Among 9 crystals of space group R-3m that contain carbon, the one with a shear modulus of 257.6 GPa, within 1.0 GPa, was sought by calculating one candidate after another with PET-OMat-S in UPET. Known from earlier work, the volume per atom of each candidate appears in the table below.

```json
[
  {"candidate": "SiC4", "volume per atom (Å³)": 7.647},
  {"candidate": "Hf5CN4", "volume per atom (Å³)": 11.845},
  {"candidate": "ScNbC2", "volume per atom (Å³)": 11.893},
  {"candidate": "ScTaC2", "volume per atom (Å³)": 11.781},
  {"candidate": "TaNbC2", "volume per atom (Å³)": 11.335},
  {"candidate": "ZrTi2WC4", "volume per atom (Å³)": 10.918},
  {"candidate": "TaNb3C4", "volume per atom (Å³)": 11.380},
  {"candidate": "ScVC2", "volume per atom (Å³)": 10.555},
  {"candidate": "Ta4MoC5", "volume per atom (Å³)": 11.066}
]
```

For crystals of space group R-3m that contain carbon, previous results indicate that the shear modulus is mostly lower when the volume per atom is larger, and the search made use of this. For ScVC2, the first candidate, the calculated shear modulus is 152.7 GPa. As the result falls short of the target, SiC4, with a smaller volume per atom of 7.647 Å³, is calculated next and gives 257.7 GPa. This is the crystal the search was looking for, so no further candidates were examined.